We want the thickness of a film with (100) faces that brings the minimum direct gap of SnO2 (rutile) to 1.73 eV, with a tolerance of 0.02 eV. To find it, we run calculations with PBEsol in VASP 6.6.1 at several settings. Only the settings 4.8, 7.1, 9.5 and 11.9 Å are open to us, so we work with these.

We start at 4.8 Å. The result is 1.93 eV. We began at one end of the range and got a value above the target. The search can only continue in one direction now. Trying 7.1 Å gives 1.73 eV. This meets the target of 1.73 eV within the tolerance, which took two runs in all.